**Screening crystals that contain antimony for a target estimated Vickers hardness**

To find a crystal among 13 crystals that contain antimony whose estimated Vickers hardness equals 3.0 GPa within 0.1 GPa, we calculated the estimated Vickers hardness candidate by candidate using WC in SIESTA. For each candidate, the bulk modulus obtained in earlier calculations is given in the table below.

| candidate | structure | bulk modulus (GPa) |
|---|---|---|
| GaSb | wurtzite | 50.32 |
| InAlSb2 | I-42d | 49.17 |
| InSb | wurtzite | 43.14 |
| AlIn2SbAs2 | Imm2 | 54.97 |
| Ga4Sb3P | P-43m | 55.34 |
| GaAlSb2 | P3m1 | 52.76 |
| GaIn3Sb4 | P-43m | 44.99 |
| In4Sb3P | P-4m2 | 47.21 |
| In6SbAs2P3 | P31m | 57.82 |
| Al2SbAs | P3m1 | 60.25 |
| B2SbAs | P3m1 | 111.42 |
| In3SbP2 | I-4m2 | 57.40 |
| AlSb | Pa-3 | 54.54 |

Since earlier results for crystals that contain antimony show that a higher estimated Vickers hardness is mostly found where the bulk modulus is higher, the search was directed accordingly.

The first candidate, In6SbAs2P3, gives an estimated Vickers hardness of 4.0 GPa.

As the value lies above the target, the search continued with GaAlSb2, which has a lower bulk modulus of 52.76 GPa and gives 4.4 GPa.

Contrary to the rule of thumb, the result for GaAlSb2 moved away from the target, indicating that the bulk modulus is not the sole factor, and the search continued with the remaining candidates. As the value lies above the target, the search continued with GaIn3Sb4, which has a lower bulk modulus of 44.99 GPa and gives 3.2 GPa.

A straight line through the last two results puts the target at a bulk modulus of about 43.70 GPa. Of the candidates left, InSb comes nearest, with 43.14 GPa. It gives 3.0 GPa.

This candidate is accordingly the crystal in question, which brought the search to an end.